Target mean nearest-neighbour distance for Cd2SeS (Cm): search over the biaxial strain in the (100) plane

This section finds the biaxial strain in the (100) plane that gives Cd2SeS (Cm) a mean nearest-neighbour distance of 2.590 Å. The tolerance is 0.001 Å. PBE calculations in GPAW are used. Calculations can be done at -1, -0.5, 0, +0.5 and +1 % only.

The first run, at +0.5 %, gives 2.597 Å. The value so far is too high. Since stretching a crystal usually moves its atoms apart, the next setting is 0 %. It gives 2.594 Å. Drawing a straight line through the last two results gives about -0.67 %. At -0.5 %, the nearest setting, the result is 2.590 Å. This value is within the tolerance of the target. The search took three runs in total.